Target for this search: a volume per atom of 11.903 Å³ for Hf3Nb2C5 (R-3m), within 0.020 Å³, set by choosing the biaxial strain in the (0001) plane. The runs are done with LDA in VASP 6.6.1. We can run the calculations at 0, +0.8, +1.6 and +2.4 %, and at no other settings.

The search begins at +0.8 %, which gives 11.652 Å³. So far the result is too low. It is known that stretching a crystal usually gives it more volume. Following this, the search moves to +2.4 % and obtains 11.909 Å³.

This lies within the tolerance, so the search ends here. By interpolation, the value would be exactly 11.903 Å³ at about +2.363 %.